ZrHfNbN3 (I4mm): density against biaxial strain in the (001) plane

Problem: find the biaxial strain in the (001) plane at which the density of ZrHfNbN3 (I4mm) reaches 9.55 g/cm³ within 0.02 g/cm³. The density is calculated with PET-MAD-S 1.6 in UPET 0.3.1. Only the settings -0.8, 0, +0.8 and +1.6 % can be computed.

Run 1: at 0 %, result 9.66 g/cm³. The setting +0.8 % is chosen next, since the value so far is too high and stretching a crystal usually lowers its density. The calculation at +0.8 % gives 9.54 g/cm³.

With this result the target of 9.55 g/cm³ is reached within the tolerance, and the search stops. Linear interpolation between the runs places the exact value of 9.55 g/cm³ at about +0.733 %.